**Which biaxial strain in the (100) plane brings Ga4SnO8 (C2/m) to the wanted density**

I searched for the biaxial strain in the (100) plane at which the density of Ga4SnO8 (C2/m) is 5.73 g/cm³, give or take 0.01 g/cm³, using GFN1-xTB in tblite. Keep in mind that the calculations can only be done at 0, +1.5, +3 and +4.5 %.

At +3 %, the first result was 5.64 g/cm³.

With the current value too low, and given that stretching a crystal usually lowers its density, the sensible next step was 0 %. It produced 5.82 g/cm³.

Going by a straight line through the last two points, about +1.5 % should hit the target. The nearest setting, +1.5 %, gave 5.73 g/cm³.

With that, the target of 5.73 g/cm³ is met within the tolerance, and the search is done.